The question addressed here is at which biaxial strain in the (010) plane the density of BaSn2PbO6 (Pmm2) reaches 8.255 g/cm³, within 0.030 g/cm³, and calculations with VASP 6.6.1 at the PBEsol level are used to answer it. Because runs can be performed only at -4.5, -3, -1.5 and 0 %, the discussion that follows is confined to these settings.

The first run, at −4.5 %, gives 8.602 g/cm³. The result so far was too high, and since stretching a crystal usually lowers its density, the next run used −3 %, which gave 8.433 g/cm³. The last two results, joined by a straight line, point to a setting of about −1.4 %. The nearest one, −1.5 %, gives 8.263 g/cm³. Since this meets the target of 8.255 g/cm³ within the tolerance, the search ended here, having required three runs in all.

The runs described above are collected in the following table in the order in which they were carried out.

```
strain (%)  density (g/cm³)
−4.5                  8.602
−3                    8.433
−1.5                  8.263
```